We look for a crystal among 10 films with (10-10) faces with an ionisation energy of 5.98 eV. A deviation of up to 0.20 eV is accepted. Each candidate is calculated separately with CP2K 2026.2 at the PBE level. We did not relax the structures again here. They had already been relaxed with PBEsol. For each candidate, the band gap is known from earlier calculations. The table lists these values.

| candidate | crystal structure | film | band gap (eV) |
|---|---|---|---|
| Cd3Hg3TeSe2S3(10-10) | P31m | 19.3 Å | 0.5 |
| PtTe2(10-10) | CdI2 type | 3.5 Å | 0.4 |
| CdS(10-10) | wurtzite | 14.3 Å | 1.4 |
| Ge(10-10) | P6_3/mmc | 10.4 Å, H-capped | 0.7 |
| AlInO3(10-10) | P6_3/mmc | 8.5 Å | 1.4 |
| SiC(10-10) | wurtzite | 8.0 Å, H-capped | 3.1 |
| Sc2Al3InN6(10-10) | P31m | 14.8 Å | 2.1 |
| Cs3RbI2Br2(10-10) | R-3m | 4.5 Å | 0.5 |
| LuF3(10-10) | P-3m1 | 10.1 Å | 6.6 |
| GaF3(10-10) | R-3c | 7.2 Å | 3.7 |

In earlier results for films with (10-10) faces, candidates whose band gap is larger mostly have an ionisation energy that is higher. We rely on this when choosing. First up is Cd3Hg3TeSe2S3(10-10), with an ionisation energy of 5.37 eV. Since the value is too low, we look for a larger band gap. CdS(10-10) has 1.4 eV. It gives 5.89 eV. The result is close enough to the target. So this crystal is the one we wanted.